Solution: choosing the biaxial strain in the (0001) plane that gives Si3GeC4 (P3m1) its wanted volume per atom

Using PBEsol in VASP, runs at several settings of biaxial strain in the (0001) plane are made until the volume per atom of Si3GeC4 (P3m1) lies within 0.020 Å³ of 10.866 Å³. Runs can be done only at -0.75, 0, +0.75 and +1.5 %.

Starting at -0.75 %, the result is 10.581 Å³. Here the value is too low. It is known that stretching a crystal usually gives it more volume, so 0 % is chosen next. The run gives 10.723 Å³. The straight line through the last two points meets the target near +0.76 %. Next, then, is +0.75 %, with 10.867 Å³. Since this lies within the tolerance of the target value, no further runs are needed.